**Target distance to the site's neighbours of TaWO4 (Cmmm): determination of the share of O replaced by Cl**

The share of O replaced by Cl is sought at which TaWO4 (Cmmm) has a distance to the site's neighbours of 2.424 Å within 0.002 Å. Each run is a PBEsol calculation in VASP. Runs can be performed at 0, 6.25, 12.5 and 25 % and at no other setting.

The first run, at 25 %, gives 2.476 Å.

Since the first run, at an extreme setting, came out too high, only the settings on one side remain. Setting 12.5 % follows and gives 2.424 Å. The result is within the tolerance, so the search stops here, after two runs.